Finding the pressure at which AgCNO (Cmcm) reaches a set lattice parameter b

Calculations with r2SCAN+D3(BJ) in VASP 6.6.1 determine at which pressure the lattice parameter b of AgCNO (Cmcm) reaches 11.161 Å, to within 0.005 Å. Calculations are available only at 0, 2, 4, 6 and 8 GPa.

A first calculation at 0 GPa returns 10.964 Å. The opening run, at an extreme setting, gave too low a value. That leaves settings on a single side. Next is 4 GPa, with a result of 11.141 Å.

That moved toward the target but fell short, so the search continues to 6 GPa, which gives 11.159 Å. That result meets the target of 11.161 Å within the tolerance. The search stops after three runs.